## Target density of Zn2Cd3Se5 (R3m): search over the biaxial strain in the (11-20) plane

We search for the biaxial strain in the (11-20) plane that gives Zn2Cd3Se5 (R3m) a density of 5.58 g/cm³ within 0.01 g/cm³. The density is calculated with Stillinger-Weber in LAMMPS. Only the settings 0, +0.5, +1 and +1.5 % are available for calculation.

The search starts at 0 %, which gives 5.60 g/cm³. The search has so far given a value that is too high. We used the fact that stretching a crystal usually lowers its density to choose the next setting. That setting is +0.5 %. The result is 5.57 g/cm³. The deviation from 5.58 g/cm³ is within the tolerance. In total, the search took two runs.